The task is to find a crystal with a density of 4.5 g/cm³, within 0.2 g/cm³, among 13 crystals of space group P-6m2. The density of each candidate is computed separately with PET-OMAD-S+D3(BJ) in UPET. For all candidates, the mean atomic mass is available beforehand:

| candidate | mean atomic mass (u) |
|---|---|
| WMoS4 | 68 |
| B2PN | 17 |
| NaVSeS | 46 |
| NaTaSeS | 79 |
| NaNbSeS | 57 |
| AlBAsN | 32 |
| GaBAsN | 42 |
| Lu2GaInSe6 | 101 |
| WMoTe2S2 | 100 |
| AlB5P6 | 22 |
| GeSiC2 | 31 |
| Sc5AlN6 | 28 |
| YHSe | 56 |

In earlier results for crystals of space group P-6m2, crystals with a higher mean atomic mass mostly have a higher density. This rule, which applies to crystals of space group P-6m2, directs the search.

The first candidate is AlB5P6. Its density comes out as 2.2 g/cm³.

The result is below target, so a higher mean atomic mass is called for. YHSe has 56 u and comes out at 6.1 g/cm³.

A linear estimate based on the last two runs points to a mean atomic mass of about 42 u. GaBAsN, at 42 u, is the nearest remaining choice and gives 4.6 g/cm³.

Since this agrees with the target 4.5 g/cm³, the crystal sought has been found.